Among 14 crystals that contain carbon, we want one whose band gap is 1.81 eV, within 0.20 eV. The band gap comes from TASK calculations in GPAW 26.7.0, one crystal at a time. We did not relax the structures with the same method. The relaxation was done before, with PBE. We already know the mean atomic mass of all candidates. The table gives it.

```
candidate          mean atomic mass (u)
Si3PbC4 (P3m1)                     42.4
SiC (P6_3mc)                       20.0
SiPbC2 (P3m1)                      64.8
TiC (zinc blende)                  29.9
HfC (zinc blende)                  95.3
SrCN2 (R-3m)                       31.9
SiC (P3m1)                         20.0
In2TeC (R3m)                       92.3
MgCN2 (R-3m)                       16.1
SnC (zinc blende)                  65.4
TiSiC2 (R3m)                       25.0
Si3GeC4 (P3m1)                     25.6
Si3CO8 (C2/m)                      18.7
SiSnC2 (P3m1)                      42.7
```

We use a trend from earlier results. In crystals that contain carbon, a higher mean atomic mass usually comes with a smaller band gap.

For SnC, the first candidate, the band gap is 1.10 eV. The result is too low, so we go to a lower mean atomic mass. The next candidate is SiPbC2 (mean atomic mass 64.8 u). We get 0.51 eV. For SiPbC2, the value went the wrong way. The rule of thumb does not hold here. The mean atomic mass is not the only factor. The search goes on. Since the result is too low, the next candidate has a lower mean atomic mass. This is SiSnC2, at 42.7 u, and it gives 1.66 eV. This value is close enough to 1.81 eV. We have found our crystal.